## Choosing the biaxial strain in the plane normal to [001] that gives ScAl3 (Cu3Au type) a wanted energy above the undeformed crystal

Here the task is to find which biaxial strain in the plane normal to [001] gives ScAl3 (Cu3Au type) an energy above the undeformed crystal of 6 meV/atom, within 1 meV/atom, and LDA calculations in the unnamed plane-wave code do the work. Keep in mind, though, that runs are possible at +0.6, +1.2, +1.8, +2.4 and +3 % and nowhere in between.

First we try +0.6 %. That gives 1 meV/atom.
What we have so far is too low. Physics helps here: the energy rises as the crystal is deformed further. Following that, the next setting is +1.8 %, and it gives 7 meV/atom.
That is close enough, and with two runs made the search is finished.